We have 12 crystals of space group I-4m2 that contain tin and want one with a volume per atom of 24.05 Å³, give or take 0.30 Å³. The volume per atom is calculated with PBEsol, using GPAW, for one crystal at a time. Here are the candidates together with their known mean atomic mass.

```
candidate  mean atomic mass (u)
TiSnO4                    38.43
Si2Ge2SnC                 55.36
GeSn3C2                   75.46
Si3Sn2C                   55.61
Ge2Sn3C                   85.57
TiSnSe4                   80.41
Si2Sn                     58.29
SiGe4Sn                   72.89
Si2GeSn3                  80.82
SnBiSbTe4                137.12
Ge4SnPb                  102.74
SnBiSbS4                  82.53
```

Earlier results for crystals of space group I-4m2 that contain tin show that those with a higher mean atomic mass mostly have a larger volume per atom. We use this to guide the choice.

1. The first candidate is TiSnO4, and its volume per atom comes out as 12.66 Å³.
2. Too low. We therefore choose Ge4SnPb, with a higher mean atomic mass of 102.74 u, and obtain 27.54 Å³.
3. A linear estimate from the last two results points to a mean atomic mass near 87.66 u. The closest remaining candidate is Ge2Sn3C (85.57 u), which gives 23.78 Å³.

Ge2Sn3C meets the target with 23.78 Å³, after three runs.